**How to find the pressure that gives ReMo3Te4S4 (Pm) a wanted density**

Our question is simple to state: what pressure brings the density of ReMo3Te4S4 (Pm) to 7.228 g/cm³, to within 0.010 g/cm³? Calculations with rev-vdW-DF2 in CP2K will tell us. Runs are available at 0, 0.5, 1 and 2 GPa and at no other settings.

Starting at 0 GPa, the calculation returns 7.074 g/cm³.

Our current value is too low. Because pressure raises the density, the next run uses 1 GPa, and the result is 7.226 g/cm³.

This result is close enough to the target, so the search stops after two runs.